For CdTe (wurtzite), we searched for the pressure at which the volume per atom equals 33.02 Å³ to within 0.20 Å³, using PBEsol as implemented in VASP 6.6.1. Runs could be performed only at 0, 1.5, 3, 4.5 and 6 GPa.

Starting at 4.5 GPa, we obtain 31.35 Å³. Our value is too low. We know that pressure lowers the volume per atom, so the next setting to try is 3 GPa, and it yields 32.16 Å³. The linear estimate based on the last two runs is about 1.4 GPa. At 1.5 GPa, the nearest setting available, the result is 33.11 Å³. With this, the target of 33.02 Å³ is met within the tolerance, and the search is finished after three runs.